The target is a bulk modulus of 51.53 GPa ± 0.60 GPa for CdSe (wurtzite). The share of Cd replaced by Zn is varied and each setting is evaluated with PET-OMAD-S in UPET 0.3.1. Calculations are available only at the following settings: 0, 25, 50, 75 and 100 %.

The first run, at 25 %, gives 53.04 GPa. Too high. To determine the trend, a second run is made at 0 %, yielding 51.29 GPa. The target of 51.53 GPa is thus reached within tolerance after two runs. Interpolating between the calculated points, 51.53 GPa is reached at about 3.4 %.